**Finding the crystal among crystals that contain barium with the wanted band gap**

The aim here is to find, among 9 crystals that contain barium, one with a band gap of 4.20 eV to within 0.20 eV. Each candidate gets its own PBEsol+D3 calculation in GPAW 26.7.0, one after the other. Before these calculations, we relaxed all structures with PBE. Below is the mean atomic mass for every candidate, known before the search starts.

```
candidate          mean atomic mass (u)
BaZnPF (P4/nmm)                    63.2
BaZnAsF (P4/nmm)                   74.2
BaSnF6 (R-3)                       46.3
BaNa2MgPNO8 (P3)                   27.2
BaS2 (Cmmm)                        67.2
BaZnSbF (P4/nmm)                   85.9
BaNa2MgN2O8 (P-3)                  26.0
BaNa2MgP2O8 (P-3)                  28.4
BaZnNF (P4/nmm)                    58.9
```

Earlier results for crystals that contain barium show that those with a higher mean atomic mass mostly have a smaller band gap. We use this to guide the choice. The search opens with BaZnPF. Its band gap is 0.37 eV. The value is too low, so we went for BaNa2MgN2O8, which has a lower mean atomic mass of 26.0 u. It gives 4.27 eV. This crystal meets the target of 4.20 eV, which completes the search.